Si7Ge (Amm2): the biaxial strain in the (100) plane that gives a wanted mean nearest-neighbour distance

We searched for the biaxial strain in the (100) plane that brings the mean nearest-neighbour distance of Si7Ge (Amm2) to 2.3633 Å within 0.0010 Å, using PBEsol in VASP. The possible settings are -1, -0.5, 0, +0.5 and +1 %, and no others.

First result: 2.3567 Å, at 0 %. With the value too low and given that stretching a crystal usually moves its atoms apart, the search continues at +1 %: 2.3681 Å.

A linear estimate from the last two runs puts the target at about +0.58 %, so we run the closest setting, +0.5 %, and get 2.3627 Å. The target, 2.3633 Å, is met within tolerance, and the search ends.